### The Fermi velocity of TiS2 (CdI2 type) as a function of strain along [1-100] under uniaxial stress

I now ask what strain along [1-100] under uniaxial stress brings the Fermi velocity of TiS2 (CdI2 type) to 3.53 ×10⁵ m/s, allowing a tolerance of 0.03 ×10⁵ m/s. To find out, I carried out a series of PBE+D3(BJ) calculations in the unnamed plane-wave code. Calculations are available only at the following settings: -2.4, -1.2, 0, +1.2 and +2.4 %.

At 0 %, the starting point, the result is 3.33 ×10⁵ m/s.

This is too low. Since one run does not tell me in which direction to move, I made a second run at +1.2 %, which gives 3.21 ×10⁵ m/s.

A linear estimate from the last two results places the target near -2.0 %. I therefore ran at -2.4 %, the closest setting available, which gives 3.63 ×10⁵ m/s.

The straight line through the previous two results meets the target near -1.5 %. I chose -1.2 % as the closest setting and obtained 3.46 ×10⁵ m/s.

I have to conclude that none of the available settings is within the tolerance. The results for the neighbours -2.4 % and -1.2 % bracket the target of 3.53 ×10⁵ m/s. Of these, -1.2 % comes closest, giving 3.46 ×10⁵ m/s. A straight line through the two results would meet the target at roughly -1.7 %.